For Zr2Pb3O7 (I4/mmm), the question is which pressure gives a mean nearest-neighbour distance of 2.197 Å, with a tolerance of 0.003 Å. The runs use revPBE in the unnamed code. Calculations are available only at 0, 3, 6 and 12 GPa.

The first run, at 3 GPa, gives 2.210 Å. So far the value is too high. It is known that pressure usually brings the atoms closer together, and this points to 6 GPa as the next setting. The calculation there gives 2.196 Å. The target is reached within the tolerance, and the search finishes here. To hit exactly 2.197 Å, interpolation between the runs suggests a setting of about 5.79 GPa.